Target: a density of 11.299 g/cm³ for PdRuSi (P-62m), to within 0.200 g/cm³, by varying the share of Ru replaced by Pt. Calculations were done with PBEsol in VASP. We can carry out calculations at 0, 33.3, 66.7 and 100 %, and at no other settings.

At 0 % the result is 9.509 g/cm³. The opening run used the end setting and fell short. Only one side of the range is left to try, so the next run uses 33.3 %, giving 10.607 g/cm³.

A straight line through the last two runs reaches the target at about 54 %. The nearest available setting is 66.7 %, which gives 11.723 g/cm³. No available setting hits 11.299 g/cm³ closely enough. It sits between the values for the neighbouring settings 33.3 % and 66.7 %, with 66.7 % the closer at 11.723 g/cm³. A linear estimate between the two reaches the target at about 54 %.